Objective: find the biaxial strain in the (001) plane at which the mean nearest-neighbour distance of Si5Ge (I-4m2) reaches 2.3635 Å, within 0.0009 Å. Method: SevenNet-0 calculations in SevenNet 0.13.0. The accessible settings are limited to -2.25, -1.5, -0.75 and 0 %.

Starting at 0 %, the calculation gives 2.3761 Å.
The current value is too high. Since stretching a crystal usually moves its atoms apart, the next run uses -1.5 %. It gives 2.3640 Å.
This satisfies the tolerance, so no further runs are needed. Total: two runs.